# Target volume per atom of La2TiRuO6 (P4/mmm): search over pressure

Calculations with r2SCAN in the unnamed code were used to determine the pressure at which the volume per atom of La2TiRuO6 (P4/mmm) reaches 11.96 Å³, within 0.02 Å³. No settings other than 0, 2, 4, 6 and 8 GPa were considered in the calculations.

The search is started at 4 GPa, where 12.08 Å³ is obtained. The next run used 6 GPa, which gave 11.97 Å³. This setting was chosen on the side indicated by physics, since pressure lowers the volume per atom and the preceding value was too high. This meets the target: at 6 GPa, 11.97 Å³ is obtained. In total, two runs were made.